Adjusting pressure to bring CuRuWMo (Pmm2) to a target volume per atom

I want the pressure at which CuRuWMo (Pmm2) has a volume per atom of 13.90 Å³, to within 0.02 Å³. The runs are r2SCAN calculations in VASP. Runs are possible at 0, 2.5, 5, 7.5 and 10 GPa only, so I have to work with those points.

The first setting I try is 0 GPa. Result: 14.22 Å³.
The value so far is too high. Since pressure lowers the volume per atom, I moved to 5 GPa, which gives 13.98 Å³.
Drawing a straight line through the last two results, I expect the target near 6.7 GPa. I run the closest setting, 7.5 GPa, and get 13.86 Å³.
Search finished with no setting inside the tolerance. 5 GPa and 7.5 GPa sit next to each other and their results enclose 13.90 Å³. The better of the two is 7.5 GPa, giving 13.86 Å³. A straight line through both results crosses 13.90 Å³ at about 6.7 GPa.

For reference, here are all the runs, in the order I ran them.

| pressure (GPa) | volume per atom (Å³) |
|---|---|
| 0 | 14.22 |
| 5 | 13.98 |
| 7.5 | 13.86 |